**Tuning the mean nearest-neighbour distance of HfS2 (CdI2 type) by biaxial strain in the (0001) plane**

The question is which biaxial strain in the (0001) plane gives HfS2 (CdI2 type) a mean nearest-neighbour distance of 2.4830 Å, within 0.0020 Å. Runs at several settings with LDA in Quantum ESPRESSO answer it. For reference, the available settings are -3, -1.5, 0, +1.5 and +3 %, and no others.

The search starts at -1.5 %, with a result of 2.4949 Å.

It is known that stretching a crystal usually moves its atoms apart. With the current value too high, the next setting to try is -3 %, which yields 2.4844 Å.

With this, the target of 2.4830 Å is reached within the tolerance, and no further runs are needed.